At what biaxial strain in the (010) plane would the band gap of SiGe3O8 (P2/m) reach 1.894 eV, within 0.010 eV? Calculations with PBEsol in Quantum ESPRESSO 7.5 were used to find out. Only a fixed set of settings was available for the simulations: 0, +0.8, +1.6 and +2.4 %.

The search began at +1.6 %, which gave 1.953 eV. The value was above the target, but one run gave no direction, so the next was made at +2.4 %, giving 1.888 eV. This matched 1.894 eV closely enough, and the search was complete.